Finding the strain along [1-100] under uniaxial stress that gives Ti2CN (R-3m) the wanted Fermi velocity

Using PBE in CP2K 2026.2, we look for the strain along [1-100] under uniaxial stress at which the Fermi velocity of Ti2CN (R-3m) equals 5.88 ×10⁵ m/s to within 0.01 ×10⁵ m/s. Keep in mind that calculations are available only at 0, +1.5, +3 and +4.5 %, so the answer has to be one of these settings.

The calculation at +4.5 % comes out at 5.75 ×10⁵ m/s. A value that is too low at an extreme setting leaves only one direction open. Accordingly, +1.5 % was examined next, and it gave 5.81 ×10⁵ m/s. Not far enough yet. A run further along, at 0 %, yields 5.88 ×10⁵ m/s. That is within the tolerance, which ends the search after three runs.

For reference, here are all the runs in the order they were carried out.

| strain (%) | mean Fermi velocity (×10⁵ m/s) |
|---|---|
| 4.5 | 5.75 |
| 1.5 | 5.81 |
| 0 | 5.88 |